## Selecting from crystals that contain nickel by minimum direct gap

We seek a crystal among 8 crystals that contain nickel with a minimum direct gap of 1.29 eV, within 0.05 eV. The minimum direct gap is computed for one candidate at a time. The calculations use mBJ in VASP 6.6.1. Before these calculations, the structures had been relaxed with r2SCAN.

We already know the mean atomic mass of every candidate. The table lists these values.

| candidate | mean atomic mass (u) |
|---|---|
| Ti4NiPt3Ge4 (R3m) | 93.8 |
| ScNiSb (half-Heusler) | 75.1 |
| NiSnO3 (R3c) | 45.1 |
| ScNiBi (half-Heusler) | 104.2 |
| ScNiAs (half-Heusler) | 59.5 |
| La4NiO8 (Cmmm) | 57.1 |
| ScNiP (half-Heusler) | 44.9 |
| Na2NiO2 (Immm) | 27.3 |

For crystals that contain nickel, mean atomic masses and minimum direct gaps mostly move in opposite directions in earlier results. So a higher mean atomic mass points to a smaller minimum direct gap. The choice follows this rule.

1. ScNiBi is calculated first. Its minimum direct gap is 1.00 eV.
2. The result lies below the target. So we move to a lower mean atomic mass. Ti4NiPt3Ge4, with 93.8 u, gives 1.25 eV.

The result meets 1.29 eV. So this crystal is the answer.